Goal: a volume per atom of 25.937 Å³ for Si2GeSn (Fmm2), within 0.010 Å³, by varying the strain along [010] under uniaxial stress. All runs use PET-OMat-S in UPET. Runs are possible only at -1.5, -1, -0.5 and 0 %.

The search starts at 0 % with a result of 26.093 Å³.

The value is too high, and stretching a crystal usually gives it more volume. The next setting is therefore −0.5 %, with a result of 26.012 Å³.

The last two runs give a linear estimate of about −0.96 %, so the next run is at −1 %, the nearest available setting. It gives 25.942 Å³.

With this result inside the tolerance, the search for 25.937 Å³ is complete.

The following table gives every run in order of execution.

```json
[
  {"strain (%)": 0, "volume per atom (Å³)": 26.093},
  {"strain (%)": -0.5, "volume per atom (Å³)": 26.012},
  {"strain (%)": -1, "volume per atom (Å³)": 25.942}
]
```